### Finding the biaxial strain in the (001) plane at which LiAl (Fd-3m) reaches a wanted volume per atom

For LiAl (Fd-3m), we ask which biaxial strain in the (001) plane gives a volume per atom of 15.559 Å³, with a tolerance of 0.020 Å³, and answer it with PBEsol runs in VASP. Runs can be performed at -1.5, -0.75, 0, +0.75 and +1.5 %, but not at any intermediate setting.

Starting at 0 %, we obtain 15.782 Å³. So far the value is too high. We know that stretching a crystal usually gives it more volume, so the search continues with -1.5 % and obtains 15.549 Å³. That result meets the target of 15.559 Å³ within the tolerance, and we stop after two runs. An interpolation between runs places exactly 15.559 Å³ near -1.436 %.